Using PBEsol+D3(BJ) in VASP 6.6.1, we calculate the lattice parameter a of candidates from a set of 11 crystals of space group P3m1, one at a time, until one lies within 0.0400 Å of 4.1821 Å. The following table gives the known mean atomic mass for each candidate.

```
candidate	mean atomic mass (u)
SrAlSiH	36
In2AsP	84
MgCdHgSe3	96
Ga3BiP2	80
SiGe2C3	35
GaAlAs2	62
GeC	42
Al2In4As5P	77
SiGe2Sn3	88
MgCdHgTe3	120
GePb3C2	120
```

Within crystals of space group P3m1, earlier results link the two properties. Crystals with a higher mean atomic mass mostly have a larger lattice parameter a, and we pick the next candidate with this in mind. For Ga3BiP2, the first crystal we try, the result is 3.9800 Å. The value is below the target, so we go to a higher mean atomic mass. MgCdHgSe3, with 96 u, gives 4.2521 Å. A straight line through the last two results puts the target at a mean atomic mass of about 92 u. Among the remaining candidates, SiGe2Sn3 comes nearest (88 u), and it gives 4.2670 Å. The result for SiGe2Sn3 breaks the rule of thumb, a reminder that the mean atomic mass is not the only factor. The search continues. To bring the result down, we choose In2AsP, whose mean atomic mass of 84 u is lower. Its result is 4.1894 Å. Its value is close enough to 4.1821 Å, which makes it the crystal we wanted. The search took four runs.